Search log for TiO2 (Fd-3m): which biaxial strain in the (001) plane gives a band gap of 3.114 eV, with a tolerance of 0.006 eV? Each point is a PBE calculation in CP2K 2026.2. Runs can be done at 0, +0.75, +1.5 and +2.25 % only.

A first run is made at 0 % and gives 3.182 eV. With the starting run at the edge of the range and its value too high, all remaining candidates lie on one side. Result for +1.5 %: 3.110 eV. That is within tolerance, so the search stops here. Between the runs, interpolation places the exact target of 3.114 eV at about +1.417 %.